Calculations with PBEsol in VASP, one candidate at a time, are used to find which of 12 crystals that contain lead has a minimum direct gap of 1.050 eV, within 0.100 eV.

Earlier calculations give the formation energy of each candidate, listed in the table below.

```
candidate  structure  formation energy (eV/atom)
Li2SnPbI6     P4/mmm                     −0.6760
TiPbSeO2        P4mm                     −1.8425
Tl4PbI6         Pbam                     −0.7696
MgPb2SeS2       Imm2                     −0.7755
LaNbPb2O6       Pmm2                     −2.2622
PbZrO3           R3m                     −2.5963
HgPb4SeS4         Cm                     −0.4438
NaLaPb2O6      I-42m                     −1.6419
CaZr2PbO6       Amm2                     −2.9545
TiSnPb2O6     P2_1/c                     −1.9458
Ag2PbAsI        P3m1                     −0.1133
CsKPb2Br6     P4/mmm                     −1.3410
```

Earlier calculations on crystals that contain lead show that the minimum direct gap mostly decreases as the formation energy increases. This rule, which we apply only to crystals that contain lead, guides the choice.

1. The first candidate is HgPb4SeS4, and its minimum direct gap comes out as 0.828 eV.
2. The result is below the target. The next candidate should have a lower formation energy, so we take Li2SnPbI6 (−0.6760 eV/atom) and obtain 0.479 eV.
3. This goes against our rule of thumb: Li2SnPbI6 lies further from the target. Clearly the formation energy does not decide everything, and the search goes on. Since the value is too low, we look for a lower formation energy. CsKPb2Br6, at −1.3410 eV/atom, gives 1.448 eV.
4. From a straight line through the last two results we estimate a formation energy of −1.0679 eV/atom. The nearest candidate left is MgPb2SeS2, with −0.7755 eV/atom, giving 1.018 eV.

We have found the crystal we were looking for, which ends the search.